Choosing a crystal with a set maximum zone-centre phonon frequency without LO shift from a group of crystals of space group P-3m1 that contain bromine

I wanted to find out which of 8 crystals of space group P-3m1 that contain bromine had a maximum zone-centre phonon frequency without LO shift of 355.28 cm⁻¹, within 9.00 cm⁻¹. The candidates were calculated one at a time with PBEsol in VASP. Before the search, the bulk modulus of each candidate was collected from earlier calculations:

<table>
<tr><th>candidate</th><th>bulk modulus (GPa)</th></tr>
<tr><td>CsKBr2</td><td>13.5</td></tr>
<tr><td>Sc3C2Br</td><td>106.8</td></tr>
<tr><td>Li2CuBr3</td><td>37.3</td></tr>
<tr><td>Cs3BrCl2</td><td>17.5</td></tr>
<tr><td>Rb3BrCl2</td><td>15.7</td></tr>
<tr><td>K2AgBr3</td><td>23.9</td></tr>
<tr><td>Cs2NaBr3</td><td>14.3</td></tr>
<tr><td>KTlBr2</td><td>17.8</td></tr>
</table>

Since earlier results for crystals of space group P-3m1 that contain bromine mostly paired a higher bulk modulus with a higher maximum zone-centre phonon frequency without LO shift, this was used to decide which candidate to try.

First, Cs2NaBr3 was calculated, giving a maximum zone-centre phonon frequency without LO shift of 141.19 cm⁻¹.

The value was too low. The next candidate therefore had a higher bulk modulus: Li2CuBr3, with 37.3 GPa, which gave 353.96 cm⁻¹.

Since this was close enough to 355.28 cm⁻¹, this crystal was the one looked for and the search ended after two runs.